Looking for a target minimum direct gap among crystals of three elements

This search goes through 14 crystals of three elements to find one with a minimum direct gap of 0.829 eV, within 0.100 eV. The minimum direct gap is calculated for one candidate at a time, using HSEsol in VASP 6.6.1. All geometries were relaxed with LDA beforehand. The mean atomic mass is already known for every candidate, as listed below.

| candidate | structure | mean atomic mass (u) |
|---|---|---|
| ScInN2 | C2/m | 47 |
| Al3In2As5 | R3m | 69 |
| CsPbF3 | cubic perovskite | 79 |
| In4Sb3P | P-43m | 107 |
| W2MoSi6 | C222 | 70 |
| Zn4TeSe3 | Cm | 78 |
| ScInN2 | P4/mmm | 47 |
| ScNbO4 | P-4m2 | 34 |
| Cd2TeSe | P3m1 | 108 |
| TiSi3Ge4 | P-43m | 53 |
| HgZnTe2 | R3m | 130 |
| Ga3Sb2As | I-4m2 | 88 |
| Mg2CdO3 | P-3m1 | 35 |
| Zr3TiS8 | Pmm2 | 48 |

To choose among the candidates, we lean on earlier results for crystals of three elements. In those, a higher mean atomic mass mostly came with a smaller minimum direct gap. The first candidate is In4Sb3P, and its minimum direct gap comes out as 0.541 eV. Too low, so the next candidate should have a lower mean atomic mass. We take Ga3Sb2As (88 u) and get 0.860 eV. This is close enough to the target of 0.829 eV, so the search ends with this crystal after two runs.